# Which of the crystals that contain germanium has the density we want

We're looking through 12 crystals that contain germanium for a density of 7.3 g/cm³, with a tolerance of 0.2 g/cm³. The density of each candidate is calculated with SevenNet-l3i5 in SevenNet as we go.

Each candidate comes with a known mean atomic mass:

\begin{tabular}{lrr}
\hline
candidate & structure & mean atomic mass (u) \\
\hline
SiGeSn2O8 & Pmmm & 38.8 \\
Al4GeO8 & C2/m & 23.7 \\
Cd2Ge2TeS3 & Pmmm & 74.2 \\
GeSnO4 & Pmn2\_1 & 42.6 \\
WSiGe & P3\_212 & 94.9 \\
Ni4Si3Ge & P2\_1 & 49.0 \\
NbMoSi2Ge2 & Cm & 65.0 \\
ZrHfGe2O8 & I-4 & 45.2 \\
ZnGeSbP & I2\_12\_12\_1 & 72.7 \\
TaWSi3Ge & Amm2 & 86.9 \\
Sr6GeSnO2 & Imm2 & 74.9 \\
SiGeO4 & Pmma & 27.5 \\
\hline
\end{tabular}

We can lean on earlier results here. For crystals that contain germanium, a higher mean atomic mass mostly comes with a higher density.

The search opens with GeSnO4, with a density of 6.3 g/cm³. This undershoots. The search turns to Ni4Si3Ge, whose mean atomic mass is higher at 49.0 u. The result is 6.8 g/cm³. Below the target. Next is NbMoSi2Ge2, whose mean atomic mass is higher at 65.0 u, giving 7.2 g/cm³. Here we have it: this crystal is the one we wanted.